The task is to find which of 12 crystals that contain silicon has an estimated Vickers hardness of 10.00 GPa, to within 0.20 GPa. The estimated Vickers hardness is calculated for one candidate at a time with MACE-MPA-0 in MACE 0.3.16. The mean nearest-neighbour distance of each candidate is known from earlier calculations and is listed below.

```
candidate     structure  mean nearest-neighbour distance (Å)
Si3Sn             P-4m2                                 2.46
SiSn        zinc blende                                 2.61
SiGe               R-3m                                 2.40
SiGe        zinc blende                                 2.42
Si3Ge3Sn2            Pm                                 2.47
SiGe2C3              Cm                                 1.79
Si7Sn5             P3m1                                 2.50
SiGe3Sn2N8           Pm                                 1.85
SiSn               Imm2                                 2.55
SiGe4Sn3C2           Cm                                 2.24
Si5GeSn2C2           Cm                                 2.10
Si9Sn               R3m                                 2.39
```

For crystals that contain silicon, previous results indicate that the estimated Vickers hardness is mostly lower where the mean nearest-neighbour distance is larger. The choice of the next candidate follows this trend. The first calculation, for Si7Sn5, yields 4.02 GPa. This is below the target, so a crystal with a smaller mean nearest-neighbour distance was chosen next: SiGe2C3, whose mean nearest-neighbour distance is 1.79 Å. It gives 9.88 GPa. The result lies within tolerance of the target of 10.00 GPa, so the search closes with this crystal.